We seek the pressure that brings the band gap of NbCl4 (C2/m) to 0.827 eV, within 0.004 eV, using LDA calculations in GPAW. The geometries used here come from a relaxation with PBE+D3(BJ). Runs can be made only at 0, 0.5, 1 and 2 GPa.

At 0.5 GPa, the first run gives 0.849 eV. Since the value is too high and one run cannot show the direction, the next run is at 2 GPa. It gives 0.788 eV. A straight line through the last two runs reaches the target at about 1.04 GPa. The nearest available setting is 1 GPa, which gives 0.827 eV. This is within the tolerance, and the search ends.